# On the biaxial strain in the (0001) plane required for a given mean nearest-neighbour distance in Pd6Si2Ge (P-62m)

The question addressed here is what biaxial strain in the (0001) plane gives Pd6Si2Ge (P-62m) a mean nearest-neighbour distance of 2.473 Å, allowing a deviation of 0.002 Å. It is answered by calculations with r2SCAN in VASP 6.6.1. Runs can be carried out at 0, +1, +2 and +3 % and at no other settings.

The value obtained at +1 %, the starting point, is 2.485 Å. The result up to this point is too high. Given that stretching a crystal usually moves its atoms apart, the setting 0 % is taken next, and it gives 2.474 Å. As this lies within the tolerance around the target value, 2.473 Å, the search stops here after two runs.